### Tuning the electron affinity of SiC (wurtzite) by thickness of a hydrogen-capped film with (10-10) faces

The task in this entry is to find the thickness of a hydrogen-capped film with (10-10) faces at which the electron affinity of SiC (wurtzite) comes to 2.111 eV, with a tolerance of 0.040 eV. I use r2SCAN in GPAW. Calculations can be done at 5.4, 8, 10.7 and 13.4 Å and at no other settings.

At 8 Å the result is 1.764 eV.

The value is below the target. A single run does not tell me the direction, so I try 5.4 Å next and get 1.369 eV.

The direction was wrong. At 10.7 Å, on the opposite side, the result is 1.972 eV.

The change was in the right direction but too small, so I take 13.4 Å next and obtain 2.094 eV.

The result falls inside the tolerance, and I stop the search at this point.

I list all runs described above in the order in which I made them.

| thickness (Å) | electron affinity (eV) |
|---|---|
| 8 | 1.764 |
| 5.4 | 1.369 |
| 10.7 | 1.972 |
| 13.4 | 2.094 |